### Target mean nearest-neighbour distance among crystals of space group C2/c

Which of 10 crystals of space group C2/c has a mean nearest-neighbour distance of 2.64 Å, to within 0.03 Å? Calculations with PBEsol in VASP 6.6.1, one candidate at a time, answer this.

We already have the mean atomic mass for all the candidates. It is given in the table below.

| candidate | mean atomic mass (u) |
|---|---|
| Ca2VN3 | 28.85 |
| AlCuAg2 | 76.57 |
| ScAlInN3 | 38.13 |
| Au2GeO2 | 99.71 |
| Li2TiO3 | 18.29 |
| ScCuW2O8 | 50.35 |
| AgS | 69.97 |
| Si6Sn5 | 69.28 |
| CoPd3 | 94.55 |
| Li2CO3 | 12.31 |

Among crystals of space group C2/c, a higher mean atomic mass has mostly gone with a larger mean nearest-neighbour distance in earlier results. We use this to choose the next candidate.

Starting with Si6Sn5, the result is 2.59 Å. Too low, then, so we look for a higher mean atomic mass and pick AlCuAg2 (76.57 u). The result is 2.61 Å. This crystal is the one sought, which ends the search after two runs.